Choice of strain along [110] under uniaxial stress for a target density of ZrTi2N3 (I4/mmm)

Runs with r2SCAN in VASP 6.6.1 determine at which strain along [110] under uniaxial stress the density of ZrTi2N3 (I4/mmm) comes to 6.098 g/cm³, within 0.004 g/cm³. Calculations are available only at -2.25, -1.5, -0.75 and 0 %.

The first run, at 0 %, gives 6.019 g/cm³. The result so far is too low. The search continues on the side indicated by the fact that stretching a crystal usually lowers its density, with -0.75 % giving 6.045 g/cm³.

A linear estimate from the last two runs gives about -2.28 %. The closest setting available is -2.25 %, which yields 6.099 g/cm³. With the target of 6.098 g/cm³ met within tolerance, no further run is needed. The search took three runs.